**Search among crystals of space group Cc for a specified maximum zone-centre phonon frequency without LO shift**

Question: which of 11 crystals of space group Cc has a maximum zone-centre phonon frequency without LO shift of 693 cm⁻¹, within 20 cm⁻¹? The maximum zone-centre phonon frequency without LO shift is calculated for one candidate at a time with PET-OMAD-S in UPET. The mean atomic mass of every candidate is already known and is listed below.

| candidate | mean atomic mass (u) |
|---|---|
| TaNb2P3 | 76.6 |
| Al2S3 | 30.0 |
| SiS2 | 30.7 |
| AlGaInN3 | 42.3 |
| In2S3 | 65.2 |
| ZnSnAsP | 72.5 |
| AgHgPS3 | 72.6 |
| NbVO5 | 32.0 |
| CuGe2As3 | 72.3 |
| Ga2S3 | 47.1 |
| BaSbCl | 98.2 |

As earlier results for crystals of space group Cc show, a higher mean atomic mass usually means a lower maximum zone-centre phonon frequency without LO shift. Candidates are chosen with this in mind. The first candidate is NbVO5, and its maximum zone-centre phonon frequency without LO shift comes out as 941 cm⁻¹. Too high. Moving to a higher mean atomic mass, the next candidate is In2S3 (65.2 u), which gives 334 cm⁻¹. Drawing a straight line through the last two points places the target near a mean atomic mass of 45.6 u. Ga2S3 (47.1 u) is nearest among those left and gives 393 cm⁻¹. Too low. Moving to a lower mean atomic mass, the next candidate is AlGaInN3 (42.3 u), which gives 686 cm⁻¹. The crystal meets the requirement, so no further candidates are checked. Total: four runs.